Calculations with PBE+D3(BJ), carried out in VASP 6.6.1, are used to find the share of W replaced by Mo that brings the formation energy of NbW3Te8 (Pm) to −0.2185 eV/atom, within 0.0060 eV/atom. Of all possible settings, only 0, 33.3, 66.7 and 100 % are covered by calculations.

At 100 %, the starting point, the result is −0.3023 eV/atom. Too low a value at the very first setting, which lies at one end of the range, leaves settings on one side only. Of these, 33.3 % is tried next and gives −0.2160 eV/atom. With that, the result lies within the tolerance, and the search stops after two runs. An exact value of −0.2185 eV/atom corresponds, by interpolation, to about 35.2 %.